The aim is to find, among 12 crystals of space group C2, one with a band gap of 1.44 eV, within 0.10 eV. We calculate the band gap for one candidate at a time with PBE in CP2K 2026.2.

The mean nearest-neighbour distance of every candidate is already known from earlier calculations:

```json
[
  {"candidate": "Li4YTaO6", "mean nearest-neighbour distance (Å)": 2.05},
  {"candidate": "Li2Nb2N3F3", "mean nearest-neighbour distance (Å)": 1.90},
  {"candidate": "Li4ZrPbO6", "mean nearest-neighbour distance (Å)": 2.10},
  {"candidate": "ZrTi2O6", "mean nearest-neighbour distance (Å)": 1.84},
  {"candidate": "Cd6TeSe3S2", "mean nearest-neighbour distance (Å)": 2.63},
  {"candidate": "MgGa2Se2S2", "mean nearest-neighbour distance (Å)": 2.38},
  {"candidate": "SiGe2SnO8", "mean nearest-neighbour distance (Å)": 1.73},
  {"candidate": "Zr3Hf3O2", "mean nearest-neighbour distance (Å)": 2.26},
  {"candidate": "NaLiTa2Ge2O10", "mean nearest-neighbour distance (Å)": 1.87},
  {"candidate": "Li4YNbO6", "mean nearest-neighbour distance (Å)": 2.06},
  {"candidate": "Li4YVO6", "mean nearest-neighbour distance (Å)": 1.99},
  {"candidate": "TaNbP2", "mean nearest-neighbour distance (Å)": 2.54}
]
```

Earlier results for crystals of space group C2 show that those with a larger mean nearest-neighbour distance mostly have a smaller band gap. This helps decide which candidate to try next.

Starting with TaNbP2, we get 0.00 eV.

That is too low, so next comes a crystal with a smaller mean nearest-neighbour distance: Zr3Hf3O2, at 2.26 Å. It gives 0.00 eV.

The result is below the target, so the next candidate should have a smaller mean nearest-neighbour distance. Li2Nb2N3F3, with 1.90 Å, comes out at 1.39 eV.

So this is the crystal we were looking for.